Screening of crystals of space group P4/mmm for a target longitudinal speed of sound

To identify which of 12 crystals of space group P4/mmm reaches a longitudinal speed of sound of 5.7 km/s within 0.1 km/s, the longitudinal speed of sound is calculated candidate by candidate with PBEsol as implemented in the unnamed code. Values of the mean nearest-neighbour distance are available from earlier calculations for all candidates and are collected in the table below.

```
candidate    mean nearest-neighbour distance (Å)
LaYAl2O6                                    2.01
AlRu3Mo2                                    2.62
TaNb                                        2.84
Al5Ni2PtRu2                                 2.52
Ba2TiRuO6                                   2.14
TiRu2Ge                                     2.61
ZrVSiC                                      2.34
Sr3MgO4                                     2.30
Y3Zn2Ag                                     3.05
Sr2ScNbO6                                   2.13
AlCu2Mo3                                    2.63
CdPtTeSe                                    2.76
```

Earlier results for crystals of space group P4/mmm show that those with a larger mean nearest-neighbour distance mostly have a lower longitudinal speed of sound. This trend was used to guide the choice of candidates. For ZrVSiC, the first crystal calculated, the longitudinal speed of sound comes out as 7.2 km/s. The result lies above the target. Accordingly, CdPtTeSe, whose mean nearest-neighbour distance of 2.76 Å is larger, is calculated next and gives 3.8 km/s. A linear estimate from the two most recent results suggests a mean nearest-neighbour distance of roughly 2.53 Å. The closest candidate left is Al5Ni2PtRu2, at 2.52 Å, which yields 6.1 km/s. Linear estimation based on the previous two results points to a mean nearest-neighbour distance of about 2.56 Å. Accordingly, TiRu2Ge, with 2.61 Å, is calculated next, giving 6.1 km/s. To lower the result, a crystal with a larger mean nearest-neighbour distance is selected: AlCu2Mo3 (2.63 Å). Its calculation yields 5.7 km/s. This crystal meets the target within the tolerance and is thus the one being looked for.